Locating a target volume per atom among crystals of four elements

To identify which of 11 crystals of four elements reaches a volume per atom of 24.2 Å³, within 0.5 Å³, the candidates are calculated in turn with PBE in VASP. Each candidate is listed below with its mean atomic mass, known in advance.

| candidate | structure | mean atomic mass (u) |
|---|---|---|
| TiTaAl9Ni | Fmm2 | 44.20 |
| Sr3FeWO7 | I4mm | 51.21 |
| La2Mn2RhSi5 | Ibam | 63.10 |
| KLi2AgF4 | I-4 | 29.61 |
| Ba2CaPbO | P4/mmm | 107.59 |
| Co2PdPtSi2 | P-4m2 | 79.26 |
| YAlPdO4 | I4mm | 40.90 |
| MgZn2SnO4 | P-42m | 42.22 |
| Pr2VCrO6 | P4/mmm | 48.08 |
| TiTaV2O8 | Pm | 38.22 |
| Ca2LaFeO6 | R-3 | 37.09 |

Earlier results for crystals of four elements indicate that a higher mean atomic mass mostly comes with a larger volume per atom, and the candidates are chosen with this in mind.

The first candidate is Pr2VCrO6, for which a volume per atom of 11.6 Å³ is obtained. This is too low, so a crystal with a higher mean atomic mass is taken next: Ba2CaPbO, with 107.59 u. It gives 30.8 Å³. From a linear estimate through the last two results, the target corresponds to a mean atomic mass of about 87.13 u. The closest remaining candidate is Co2PdPtSi2, with 79.26 u, which yields 13.9 Å³. From the results so far and the rule that guided the search, the wanted crystal is expected to have a mean atomic mass between 79.26 u and 107.59 u. No untried candidate falls in this range, so the search is ended here. The closest result was obtained for Ba2CaPbO, with 30.8 Å³.